Which of the elemental crystals has the net spin moment per atom we want

I used PBEsol in VASP 6.6.1 to find which of 14 elemental crystals reaches a net spin moment per atom of 7.17 μB. The tolerance was 0.30 μB, and each run covered one candidate.

From earlier calculations we have the mean nearest-neighbour distance for each candidate:

| candidate | mean nearest-neighbour distance (Å) |
|---|---|
| Gd (fcc) | 3.50 |
| Er (fcc) | 3.50 |
| Tm (hcp) | 3.52 |
| Tb (hcp) | 3.43 |
| Pr (hcp) | 3.11 |
| Co (P6_3/mmc) | 2.44 |
| Ni (Cmcm) | 2.37 |
| Er (hcp) | 3.50 |
| Gd (bcc) | 3.42 |
| Sm (hcp) | 3.64 |
| Rh (bcc) | 2.62 |
| Pr (fcc) | 3.18 |
| Ni (P6/mmm) | 2.30 |
| Ti (Pm-3n) | 2.63 |

I went by a trend seen in earlier results for elemental crystals. Those with a larger mean nearest-neighbour distance mostly have a larger net spin moment per atom.

The first candidate is Ni (Cmcm). Its net spin moment per atom comes out as 0.63 μB. The result is below the target. I moved to a crystal with a larger mean nearest-neighbour distance, Gd (fcc) with 3.50 Å. It comes out at 7.37 μB. That settles it, after two runs in total.